At what pressure does Zn (diamond) have a shortest interatomic distance of 2.39 Å, within 0.01 Å? This is determined by calculation, using PBEsol in the unnamed plane-wave code. The settings that can be calculated are -2, -1, 0, 0.3, 0.7, 1.5, 3, 5, 7.5 and 10 GPa. Values in between cannot be run.

The initial run was made at -2 GPa and gave 2.51 Å.

The value so far is too high. Since pressure usually brings the atoms closer together, the next setting is 0.7 GPa, on the side this indicates. It gives 2.43 Å.

A straight line through the last two runs reaches the target at about 2.05 GPa. The nearest available setting is 1.5 GPa, which gives 2.42 Å.

A straight line through the last two runs suggests 3.90 GPa. The nearest setting that can be used is 3 GPa, giving 2.39 Å.

That lies within tolerance, and no further runs are needed.